# Using the share of In replaced by Al to bring the density of GaInSbAs (P2) to a chosen value

The question was at which share of In replaced by Al the density of GaInSbAs (P2) would reach 5.04 g/cm³, within 0.04 g/cm³, and we answered it with PBEsol calculations in VASP. Only the settings 0, 33.3, 66.7 and 100 % are admissible for the calculations.

Our first try was at 33.3 %, which came out at 5.31 g/cm³. Since the result was too high and one run said nothing about the direction, the next run went at 100 %. It came out at 4.72 g/cm³.

The linear estimate from the last two runs put the target at about 64 %, so we went to 66.7 %, the nearest available setting. That gave 5.03 g/cm³. So we had hit the target within the tolerance and stopped.

Here are all the runs we just went through, in the order we did them.

| share replaced (%) | density (g/cm³) |
|---|---|
| 33.3 | 5.31 |
| 100 | 4.72 |
| 66.7 | 5.03 |